**Determination of the biaxial strain in the (110) plane required for a target volume per atom in Li2S (antifluorite)**

The volume per atom of Li2S (antifluorite) was calculated with UPET at the PET-MAD-S 1.6 level for several values of the biaxial strain in the (110) plane, until a value of 15.71 Å³ was reached within 0.06 Å³. Only the settings -1.5, 0, +1.5 and +3 % could be sampled in the calculations.

The search was started at 0 %, where 15.34 Å³ was found.

The value obtained so far was too low. Since stretching a crystal usually gives it more volume, the search moved to +1.5 %, which gave 15.72 Å³.

This is within the tolerance, and the search was therefore ended.

Exactly 15.71 Å³ would be reached at approximately +1.46 %, as estimated by interpolation between the runs.